The question is which of 9 crystals that contain gallium has a minimum direct gap of 3.554 eV, to within 0.200 eV. The minimum direct gap is calculated for one candidate at a time with VASP 6.6.1 at the r2SCAN+D4 level. Structural relaxation had been carried out in advance with PBEsol.

Each candidate's mean atomic mass is known from the outset and appears in the table that follows.

```
candidate,structure,mean atomic mass (u)
LiGaO2,R-3m,27
GaIn3N4,P2/m,59
Al2GaAs3,Imm2,58
AlGaO3,R3c,29
GaAlN2,R-3m,31
AlGaO3,Pnma,29
AlGaIn2O6,R3,42
GaIn3N4,P3m1,59
GaInN2,P3m1,53
```

Earlier results for crystals that contain gallium show that those with a higher mean atomic mass mostly have a smaller minimum direct gap, and this guides the choice of candidate. For AlGaO3 (R3c), the first crystal calculated, the minimum direct gap is 4.770 eV. The value lies above the target, and GaAlN2, whose mean atomic mass of 31 u is higher, is tried next. The result is 3.512 eV. This is the crystal that was looked for, and no further candidates need be examined.